This search goes through 11 crystals that contain rubidium until one reaches a volume per atom of 18.70 Å³ within 0.80 Å³. Calculations use PBEsol in VASP 6.6.1, one candidate at a time. Known values of the mean atomic mass for the candidates:

| candidate | mean atomic mass (u) |
|---|---|
| CsRb (P2_1/m) | 109.2 |
| Rb2AgSbI6 (P4/mmm) | 116.2 |
| RbTi2PC (P4mm) | 44.8 |
| Rb2Ge2Br3Cl3 (P-4m2) | 66.2 |
| Rb4LiF5 (R-3m) | 44.4 |
| RbPb2I5 (I4/mcm) | 141.8 |
| Rb2CuSbBr6 (P-3m1) | 83.6 |
| Rb2DyCuCl6 (Fm-3m) | 61.0 |
| Rb2PbO2 (P2_12_12_1) | 82.0 |
| Rb2Sn2Pb2O7 (P-3) | 71.9 |
| RbLi3I4 (Pm-3m) | 76.7 |

Among crystals that contain rubidium, a higher mean atomic mass has mostly gone with a larger volume per atom in earlier results. The search uses this to pick candidates.

First, RbLi3I4 is calculated, giving a volume per atom of 33.80 Å³. Since the value is too high, we choose Rb2DyCuCl6, whose mean atomic mass is lower at 61.0 u. The result is 26.27 Å³. A straight line through the two latest results suggests a mean atomic mass of about 45.2 u. The next run is for RbTi2PC, at 44.8 u, and gives 22.59 Å³. That is too high, so a crystal with a lower mean atomic mass comes next: Rb4LiF5, with a mean atomic mass of 44.4 u. It gives 19.05 Å³. This crystal matches the target of 18.70 Å³, and the search ends after four runs.